**Finding a suitable formation energy among crystals that contain vanadium**

Using r2SCAN in VASP, we calculate the formation energy of 17 crystals that contain vanadium one at a time until one reaches -2.10 eV/atom, within 0.10 eV/atom.

Each candidate's mean nearest-neighbour distance is known from earlier calculations. These values are shown below.

<table>
<tr><th>candidate</th><th>structure</th><th>mean nearest-neighbour distance (Å)</th></tr>
<tr><td>VAl3</td><td>I4/mmm</td><td>2.6460</td></tr>
<tr><td>VCrO3</td><td>R3c</td><td>1.9714</td></tr>
<tr><td>V2NiPt5Si8</td><td>Pm</td><td>2.4049</td></tr>
<tr><td>TaV2N3</td><td>Cm</td><td>2.0703</td></tr>
<tr><td>Ti2VMoSi8</td><td>C222</td><td>2.4922</td></tr>
<tr><td>TaVN2</td><td>P-6</td><td>2.0380</td></tr>
<tr><td>TiVC2</td><td>P4/mmm</td><td>2.1095</td></tr>
<tr><td>TiTaV2Si8</td><td>C222</td><td>2.4910</td></tr>
<tr><td>TiVW2S8</td><td>Cmm2</td><td>2.3222</td></tr>
<tr><td>VInPb2O6</td><td>P4/mmm</td><td>2.1045</td></tr>
<tr><td>TaVRu2O8</td><td>Cmm2</td><td>1.9260</td></tr>
<tr><td>VGaO2</td><td>R-3m</td><td>2.0088</td></tr>
<tr><td>VMo2Si5Ge</td><td>Cm</td><td>2.5650</td></tr>
<tr><td>VCr</td><td>CsCl type</td><td>2.5064</td></tr>
<tr><td>TiVO4</td><td>I-4m2</td><td>1.9165</td></tr>
<tr><td>VMo</td><td>CsCl type</td><td>2.6506</td></tr>
<tr><td>VSn3O8</td><td>Immm</td><td>1.9865</td></tr>
</table>

Among crystals that contain vanadium, a larger mean nearest-neighbour distance has mostly gone together with a higher formation energy in earlier results, and the search makes use of this.

Starting with V2NiPt5Si8, we obtain a formation energy of -0.56 eV/atom.

As the value is too high, the next candidate should have a smaller mean nearest-neighbour distance. For TaVRu2O8, with 1.9260 Å, the calculation gives -2.10 eV/atom.

That crystal meets the target within the tolerance, so the search concludes here, having taken two runs.